Selection of a crystal by substitution energy among gold-doped crystals

Among 11 gold-doped crystals, one with a substitution energy of 1.3 eV (tolerance 0.2 eV) is sought. Each candidate is calculated in turn at the PBEsol level in VASP. Values of distance to the site's neighbours for each candidate, from earlier calculations, are listed below.

\begin{tabular}{lrrr}
\hline
candidate & crystal structure & defect & mean distance to neighbours (Å) \\
\hline
AlCu & NiAs type & Au-doped, cell of 36 atoms & 2.72 \\
Ag & fcc & Au-doped, cell of 27 atoms & 2.87 \\
ZnPdP4 & Pc & Au-doped, cell of 24 atoms & 2.59 \\
MgSe & zinc blende & Au-doped, cell of 54 atoms & 2.58 \\
TiPd2 & I4/mmm & Au-doped, cell of 27 atoms & 2.89 \\
Co8Si7Ge & R3 & Au-doped, cell of 32 atoms & 2.62 \\
PdSi & Pnma & Au-doped, cell of 32 atoms & 2.70 \\
CoSi2 & R-3m & Au-doped, −1\% biaxial strain in the (111) plane, cell of 24 atoms & 2.48 \\
NaPd3 & I4/mmm & Au-doped, cell of 32 atoms & 2.81 \\
PtSn & NiAs type & Au-doped, cell of 32 atoms & 2.79 \\
ScZnInO4 & R3m & Au-doped, cell of 28 atoms & 2.22 \\
\hline
\end{tabular}

In earlier results for gold-doped crystals, distance to the site's neighbours and substitution energy mostly change in opposite directions. Candidates are chosen accordingly.

First run: Au-doped Co8Si7Ge, with a substitution energy of 2.6 eV. Above target. Next is Au-doped PtSn, with a larger distance to the site's neighbours (2.79 Å). Result: 0.9 eV. The linear estimate is a distance to the site's neighbours of about 2.75 Å. Among the candidates not yet calculated, Au-doped AlCu is closest with 2.72 Å. It gives -0.3 eV. The result for Au-doped AlCu moved away from the target, contrary to the rule of thumb, so the distance to the site's neighbours is not the only factor. The search continues. Since the value is below the target, Au-doped PdSi is chosen next for its smaller distance to the site's neighbours of 2.70 Å. It yields 1.4 eV. This crystal is the one sought, and the search ends.